Among 10 elemental crystals, one is sought whose shear modulus equals 149.69 GPa within 7.00 GPa. Each candidate is calculated in turn with rev-vdW-DF2 in CP2K.

The following table summarizes the mean nearest-neighbour distance of the candidates, as obtained in earlier calculations.

| candidate | structure | mean nearest-neighbour distance (Å) |
|---|---|---|
| Tl | bcc | 3.41 |
| Nb | bcc | 2.86 |
| Al | fcc | 2.86 |
| Re | fcc | 2.75 |
| Pd | fcc | 2.78 |
| W | bcc | 2.75 |
| Ti | fcc | 2.89 |
| Tc | fcc | 2.73 |
| Ir | fcc | 2.72 |
| Ta | bcc | 2.86 |

Earlier results for elemental crystals indicate that the mean nearest-neighbour distance and the shear modulus mostly move in opposite directions. Candidates with a larger mean nearest-neighbour distance are therefore expected to have a lower shear modulus.

Starting with Pd, the search obtains a shear modulus of 49.38 GPa.

Because the last result is too low, the search moves to a crystal with a smaller mean nearest-neighbour distance, namely Tc (2.73 Å). The result is 143.71 GPa.

Since this result is within the tolerance of the target value, the search among the candidates is complete.